## Si5PbC6 (P3m1): adjusting biaxial strain in the (0001) plane to reach a chosen density

At which biaxial strain in the (0001) plane does the density of Si5PbC6 (P3m1) come to 4.91 g/cm³, within 0.02 g/cm³? We answer this with GFN1-xTB runs in tblite. The setup allows runs at -3.6, -2.4, -1.2 and 0 % and at no other settings.

First run at 0 %: 4.78 g/cm³.

We know that stretching a crystal usually lowers its density. With the value too low, the next setting is -2.4 %, and it returns 4.97 g/cm³.

A straight line through the last two runs reaches the target at about -1.6 %. The nearest available setting is -1.2 %, and it gives 4.87 g/cm³.

Between the neighbouring settings -2.4 % and -1.2 %, the result passes 4.91 g/cm³, but neither run lands within the tolerance. The closest setting is -1.2 % with 4.87 g/cm³. A linear estimate places the target at roughly -1.7 %.